Out of 13 crystals that contain nickel, which has a mean nearest-neighbour distance of 2.398 Å, within 0.020 Å? I computed candidates one after another with r2SCAN in VASP.

The table gives the mean atomic mass, known beforehand for all candidates.

| candidate | structure | mean atomic mass (u) |
|---|---|---|
| CoNi2PtSi4 | Pm | 60 |
| InNiAg2 | P3m1 | 97 |
| KMgNiIO6 | P312 | 34 |
| NiIrGe | Amm2 | 108 |
| Co3NiRuSi10 | Cm | 41 |
| Hf4Ni7Ge6 | Im-3m | 92 |
| LiNiO2 | R-3m | 24 |
| NiPt3Si8 | Pm-3m | 72 |
| TaNi2 | I4/mmm | 99 |
| TaAlNi2 | Heusler | 81 |
| FeCoNi6B4 | Amm2 | 43 |
| TiGaNi | P-62m | 59 |
| CoNiMoSi6 | Imm2 | 42 |

The choice uses a trend from earlier results for crystals that contain nickel: where the mean atomic mass is higher, the mean nearest-neighbour distance is mostly larger too.

I started with InNiAg2. Its mean nearest-neighbour distance comes out as 2.689 Å. Since the value is too high, the next candidate is CoNi2PtSi4, whose mean atomic mass is lower (60 u). Result: 2.291 Å. By a linear estimate the target needs a mean atomic mass of about 70 u. I ran NiPt3Si8 (72 u), the nearest remaining, and got 2.402 Å. That is the one, so no further candidates need to be checked.